# The biaxial strain in the (001) plane at which Zr2HfTiO8 (Cmm2) attains a prescribed minimum direct gap

This search seeks the biaxial strain in the (001) plane for which the minimum direct gap of Zr2HfTiO8 (Cmm2) equals 3.11 eV within 0.01 eV. All runs are r2SCAN calculations in VASP 6.6.1. Only the settings -4.5, -3, -1.5 and 0 % are available for calculation.

Run 1 is at 0 % and gives 3.05 eV. At the starting setting, which lies at one end of the range, the value came out too low. All remaining candidates lie on one side of this setting. Of these, -3 % was run next. Its result is 3.17 eV. From a straight line through the last two results, the target lies at about -1.5 %. The next run is at -1.5 % and gives 3.11 eV. The target is met within the tolerance. The search ends with this run.